# The biaxial strain in its plane that gives NbReMo2S8 (single layer) a chosen band gap

The task is to find the biaxial strain in its plane that brings the band gap of NbReMo2S8 (single layer) to 1.67 eV, within 0.03 eV. Each run uses HSE06 in VASP 6.6.1. The calculations use crystal structures relaxed beforehand with another method, PBEsol. Runs are possible at 0, +1, +2 and +3 % only.

The initial setting is +3 %, and the result is 1.14 eV. The first result, from a setting at the end of the range, lies below the target. The remaining settings all lie on one side, and the search picks +1 % from them. This run returns 1.51 eV. The last two runs, joined by a straight line, point to about +0.1 %. The search takes 0 %, the nearest available, and obtains 1.68 eV. With this result inside the tolerance, the search concludes after three runs.

The table below lists every run described above, in the order of execution.

```
strain (%)  band gap (eV)
3                    1.14
1                    1.51
0                    1.68
```